Search across 12 crystals that contain selenium. Target volume per atom: 25.547 Å³ ± 0.300 Å³. Each candidate is run with PET-OMat-S in UPET.

Mean atomic mass, already available, per candidate:

```
candidate  structure  mean atomic mass (u)
MgCuSe2       Pmn2_1                  61.4
BeSe        wurtzite                  44.0
Cd4Te2SeS       C2/m                 102.0
Zn4SeS3         Pmm2                  54.6
Hg4TeSe2S     P4/mmm                 140.0
GaAgSe2         Ama2                  83.9
CrAgSe2         R-3m                  79.5
Zn5TeSe4       I-4m2                  77.0
GaMo4Se8       F-43m                  83.5
Cu2Se          Pn-3m                  68.7
Co3Se4          C2/m                  70.4
ZnCr2Se4      spinel                  69.3
```

Among crystals that contain selenium, earlier results link a higher mean atomic mass to a larger volume per atom in most cases. The search uses this to pick the next candidate.

First candidate: Zn5TeSe4. Volume per atom: 24.773 Å³.

This lies below the target. A crystal with a higher mean atomic mass is tried next: GaMo4Se8, at 83.5 u. The result is 20.878 Å³.

The result for GaMo4Se8 moved away from the target, against the rule of thumb. Mean atomic mass is not all that counts. Result too low. Next candidate Cd4Te2SeS, mean atomic mass 102.0 u, higher than before. Result 25.529 Å³.

The result is close enough to 25.547 Å³, so this crystal is the one. Search finished.